The aim of this search is to find which of 11 crystals that contain magnesium has a volume per atom of 9.5 Å³, within 0.3 Å³. The volume per atom is calculated with PBE+U in VASP for one candidate at a time.

The following table gives the mean atomic mass of each candidate, which is known beforehand.

| candidate | structure | mean atomic mass (u) |
|---|---|---|
| MgCo4O5 | P3m1 | 34.0 |
| Gd5Mg2As6 | Pbam | 98.8 |
| Mg3FeIrO6 | R-3c | 37.9 |
| MgB2 | P6/mmm | 15.3 |
| MgAl2Fe2O6 | Pnnm | 26.0 |
| Mg2CoO3F | Pnma | 24.9 |
| Gd3Mg2Ni6 | Im-3m | 79.3 |
| LaEuMgCu11 | Pmc2_1 | 72.4 |
| Mg3Mn9O16 | C2 | 29.4 |
| Mg2MnRuO6 | P2_1/c | 30.1 |
| Mg6MnCoO8 | P4/mmm | 24.2 |

The choice was guided by a trend seen in earlier results for crystals that contain magnesium, namely that a higher mean atomic mass mostly comes with a larger volume per atom. As a starting point, Gd3Mg2Ni6 is calculated, giving a volume per atom of 17.2 Å³. Since the result lies above the target, the next candidate should have a lower mean atomic mass. This is Mg2MnRuO6, with 30.1 u, and its calculation gives 10.3 Å³. A straight line through the last two results puts the target at a mean atomic mass of about 24.4 u. Of the remaining candidates, Mg6MnCoO8 comes nearest, with 24.2 u, and it gives 9.9 Å³. The last two results define a straight line that reaches the target at a mean atomic mass of about 18.3 u. Of the candidates not yet calculated, MgB2 (15.3 u) is closest, and its result is 9.6 Å³. This value meets the target within the tolerance, so this crystal is the one being looked for.